Search among crystals of four elements for a given band gap

Among 8 crystals of four elements, one with a band gap of 0.853 eV, within 0.080 eV, is sought. Each candidate gets its own LDA calculation in FLEUR MaX-R8.1. Structures were relaxed beforehand with PBEsol. Each candidate is listed with its mean atomic mass, which is already known.

| candidate | structure | mean atomic mass (u) |
|---|---|---|
| SmInRh2Bi | I4mm | 136.00 |
| Li2CdSiO4 | C2/m | 27.30 |
| LaInRh2Sb | I4mm | 116.26 |
| Sc3AlInN5 | Imm2 | 34.67 |
| Rb2CuBiCl6 | Fm-3m | 65.62 |
| MgGaInO4 | R3m | 38.98 |
| Ba2NiWSe6 | Fm-3m | 99.10 |
| TiW2CN2 | P-6m2 | 75.93 |

In crystals of four elements, mean atomic mass is a useful guide, since earlier results mostly pair a higher mean atomic mass with a smaller band gap. Starting with Sc3AlInN5: 0.970 eV. Since the value is too high, MgGaInO4 is tried next for its higher mean atomic mass of 38.98 u. It gives 2.039 eV. For MgGaInO4 the value moved away from the target, against the rule of thumb. The mean atomic mass alone does not decide, and the search continues. Since the value is too high, TiW2CN2 is tried next for its higher mean atomic mass of 75.93 u. It gives 0.000 eV. A linear estimate from the last two results points to a mean atomic mass near 60.47 u. The closest remaining candidate is Rb2CuBiCl6, at 65.62 u, which gives 0.846 eV. The search ends here, with this crystal as the answer.